Finding the pressure at which Nb6P5C (P2/m) reaches a set mean nearest-neighbour distance

Question: which pressure gives Nb6P5C (P2/m) a mean nearest-neighbour distance of 2.376 Å, within 0.002 Å? It is answered by runs with CHGNet 0.3.0 in the chgnet package. At settings other than 0, 3, 6 and 9 GPa, no runs are possible.

The first run, at 0 GPa, gives 2.401 Å. The value so far is too high. Since pressure usually brings the atoms closer together, the next setting is 3 GPa, which gives 2.385 Å. From the last two runs, a linear estimate gives about 4.7 GPa. Of the settings available, 6 GPa is nearest: 2.375 Å. That result is close enough to the target of 2.376 Å, and the search stops after three runs.